The task is to find, among 11 crystals of space group I-42m that contain oxygen, a crystal with a refractive index of 1.636 within 0.030. We use PBEsol in the unnamed plane-wave code and treat the candidates one by one.

The table below lists the minimum direct gap for every candidate, taken from earlier calculations.

| candidate | minimum direct gap (eV) |
|---|---|
| Hf3TiO8 | 3.58 |
| SrCaTi2O6 | 2.25 |
| K3TaO8 | 3.44 |
| K3NbO8 | 2.93 |
| Rb3NbO8 | 2.97 |
| BaZr2PbO6 | 3.42 |
| Na3VO4 | 4.09 |
| Na3NbO8 | 2.75 |
| TiSn3O8 | 2.06 |
| Al4CN2O | 2.41 |
| BaCaZr2O6 | 3.74 |

The choice of the next candidate follows a trend seen in earlier results for crystals of space group I-42m that contain oxygen: a larger minimum direct gap mostly comes with a lower refractive index.

1. We begin with BaZr2PbO6, which gives 2.416.
2. This result is too high, so we turn to a crystal with a larger minimum direct gap: BaCaZr2O6, whose minimum direct gap is 3.74 eV. It gives 2.202.
3. The value lies above the target. We therefore choose Na3VO4, with a larger minimum direct gap of 4.09 eV, and obtain 1.638.

Here the result agrees with the target of 1.636, which identifies this crystal as the one sought.